Calculations with SIESTA 5.4.2 at the WC level were carried out candidate by candidate to find which of 11 crystals of space group C2/c has a volume per atom of 17.09 Å³ within 0.40 Å³.

Each candidate's mean atomic mass, known in advance, is listed below.

| candidate | mean atomic mass (u) |
|---|---|
| BaS2 | 67.2 |
| MgZn2 | 51.7 |
| LiNbO3 | 29.6 |
| TiSiGe | 49.5 |
| TaPO5 | 41.7 |
| Li2PbO2 | 50.6 |
| ZrSiGe | 64.0 |
| HfSiGe | 93.1 |
| NbPO5 | 29.1 |
| BaC2 | 53.8 |
| CaO2 | 24.0 |

Since earlier results for crystals of space group C2/c show that a higher mean atomic mass mostly goes with a larger volume per atom, the candidates are chosen with this in mind.

A first calculation for Li2PbO2 gives 14.63 Å³.

As the result is too low, ZrSiGe was taken next because of its higher mean atomic mass, 64.0 u, and it gives 17.13 Å³.

Since this lies within the tolerance, this crystal is the one that was looked for, and two runs were needed in all.